Search of crystals that contain lithium for a set value of basal-plane Drude plasma energy

Calculations with PBE in SIESTA 5.4.2 are used to find, among 9 crystals that contain lithium, one whose basal-plane Drude plasma energy is 5.644 eV within 0.200 eV. Candidates are taken one at a time.

Earlier calculations provide the volume per atom of every candidate, as listed in the following table.

| candidate | structure | volume per atom (Å³) |
|---|---|---|
| LiPt | WC type | 13.94 |
| LiIr | WC type | 13.39 |
| LiPd | WC type | 14.08 |
| LiTi2 | I4/mmm | 18.28 |
| LiAg | I4_1/amd | 16.36 |
| LiAg | WC type | 16.68 |
| Li3In2 | R-3m | 19.41 |
| LiTiS2 | P-3m1 | 16.08 |
| LiAg | R-3m | 16.37 |

The choice is guided by earlier results for crystals that contain lithium: within that group, those with a larger volume per atom mostly show a lower basal-plane Drude plasma energy. First, LiAg (I4_1/amd) is calculated, giving a basal-plane Drude plasma energy of 6.155 eV. The value is too high. A crystal with a larger volume per atom is taken next, LiAg (WC type) (16.68 Å³), and gives 7.678 eV. The result for LiAg (WC type) moved away from the target, against the rule of thumb, so volume per atom is not all that counts. The search continues. Since the result exceeds the target, Li3In2 is chosen next for its larger volume per atom of 19.41 Å³. Its value is 5.702 eV. This crystal matches the target within the tolerance and is the one sought.